We look among 9 crystals of space group P-4m2 for one whose elastic constant C44 is 36.4 GPa, to within 1.0 GPa. Each candidate is calculated separately with SevenNet-l3i5 in SevenNet.

From earlier calculations, the volume per atom of each candidate is already known:

| candidate | volume per atom (Å³) |
|---|---|
| Ga2SbAs | 26.6 |
| Co2NiIrGe2 | 13.2 |
| InNiSb2 | 28.2 |
| Al2SbAs | 27.2 |
| MnFeNi3Pt3 | 12.7 |
| AlGaIn2Sb4 | 33.2 |
| Ge3Pb | 28.3 |
| TaSiC2 | 12.4 |
| In2SbAs | 33.0 |

In earlier results for crystals of space group P-4m2, volume per atom and elastic constant C44 mostly move in opposite directions: a larger volume per atom, a lower elastic constant C44. That tells us where to look.

The first crystal calculated is Ga2SbAs. Result: 27.7 GPa.

Too low. So next a crystal with a smaller volume per atom: Co2NiIrGe2, whose volume per atom is 13.2 Å³. It gives 10.5 GPa.

That is further off, although the volume per atom of Co2NiIrGe2 pointed the other way. So the volume per atom is only a guide. The search continues. Since that is too low, we pick a crystal with a smaller volume per atom, namely TaSiC2 at 12.4 Å³. It gives 36.3 GPa.

That settles it. This crystal is the one looked for.